The question here is which of 16 crystals that contain zinc has a maximum zone-centre phonon frequency without LO shift of 488.6 cm⁻¹ to within 20.0 cm⁻¹. We calculate the maximum zone-centre phonon frequency without LO shift candidate by candidate with MACE-MPA-0, using MACE. We start from the mean atomic mass, known in advance for all candidates:

```
candidate            mean atomic mass (u)
Mg3ZnSn2O8 (R-3m)                      36
Zn5FeO6 (Cm)                           40
Mg2ZnGeO4 (Amm2)                       31
Li2ZnSnS4 (I-4)                        41
ZnAg2SnO4 (C2/m)                       58
TbZn2Ga (Heusler)                      90
Mg3ZnSi2O8 (R-3m)                      23
Ca3ZnO4 (P-6m2)                        31
MgZn2 (cubic Laves)                    52
CaZn3O4 (P3m1)                         38
ZnPbS2 (P3m1)                          84
Zn6CdTe5Se2 (R3m)                      93
MgTi4ZnS8 (F-43m)                      38
CaZnO2 (P-6m2)                         34
Zn2TeSe (P2)                           84
Lu2ZnO4 (I4/mmm)                       68
```

We are guided by earlier results for crystals that contain zinc, in which a higher mean atomic mass mostly came with a lower maximum zone-centre phonon frequency without LO shift.

We begin with MgZn2, whose maximum zone-centre phonon frequency without LO shift comes out at 231.2 cm⁻¹.

Being below the target, this calls for a candidate with a lower mean atomic mass. Mg3ZnSi2O8, at 23 u, gives 774.0 cm⁻¹.

The result exceeds the target, which points to a higher mean atomic mass. We therefore take Li2ZnSnS4 (41 u) and obtain 358.5 cm⁻¹.

The value lies below the target, so we move to Mg2ZnGeO4, whose lower mean atomic mass of 31 u should help. It gives 535.7 cm⁻¹.

A straight line through the last two results puts the target at a mean atomic mass of about 34 u. Of the candidates left, CaZnO2 comes nearest, with 34 u, and it gives 484.1 cm⁻¹.

The result falls within the tolerance, so this is the crystal the search was after.